Dependence of the minimum direct gap of Sc2InBN4 (Cm) on biaxial strain in the (010) plane, with a search for a set value

The question addressed here is at which biaxial strain in the (010) plane the minimum direct gap of Sc2InBN4 (Cm) equals 0.872 eV to within 0.010 eV. Calculations with PBEsol in SIESTA 5.4.2 are used to answer it. The available runs are restricted to the settings -1.5, -0.75, 0, +0.75 and +1.5 %.

A first calculation at 0 % gives 1.010 eV.

As the value is too high and its dependence on the setting is not yet known, the next run is placed at +1.5 %. It gives 0.879 eV.

With this result the target of 0.872 eV is met within the tolerance, and the search ends.